At which strain along [010] under uniaxial stress does the mean nearest-neighbour distance of Ga (Cmce) reach 2.4552 Å, within 0.0010 Å? You answer this with LDA calculations in SIESTA. Only the settings -2, -1, 0, +1 and +2 % are available for runs.

The search begins at 0 %, which gives 2.4594 Å. So far the result is too high. We know that stretching a crystal usually moves its atoms apart. This tells us which side to search, and the next run uses -2 %, which gives 2.4484 Å.

A straight line through the two latest points meets the target at roughly -0.8 %. At -1 %, the nearest setting, the result is 2.4523 Å. None of the available settings works. The results for -1 % and 0 % enclose the target of 2.4552 Å, and both lie outside the tolerance. Of the two, -1 % comes closest with 2.4523 Å. A linear estimate places the target at about -0.6 %.